### Thickness of a film with (11-20) faces as a control parameter for the electron affinity of MgZnSeS (P3m1)

This section describes a search for the thickness of a film with (11-20) faces that brings the electron affinity of MgZnSeS (P3m1) to 3.188 eV, with a tolerance of 0.007 eV. All runs use r2SCAN in the unnamed code. Runs are restricted to the settings 6, 8.1, 10.1 and 12.1 Å.

The initial setting is 12.1 Å, for which the calculation gives 3.287 eV. With the first run made at a limit of the range and its value too high, settings on only one side are left for consideration. 10.1 Å is selected next. The result is 3.203 eV. The last step went in the right direction but not far enough, so the next run is made further on, at 8.1 Å. It gives 3.186 eV. With this result inside the tolerance, the search is complete after three runs.

All runs described above are listed in the table below in the order in which they were carried out.

| thickness (Å) | electron affinity (eV) |
|---|---|
| 12.1 | 3.287 |
| 10.1 | 3.203 |
| 8.1 | 3.186 |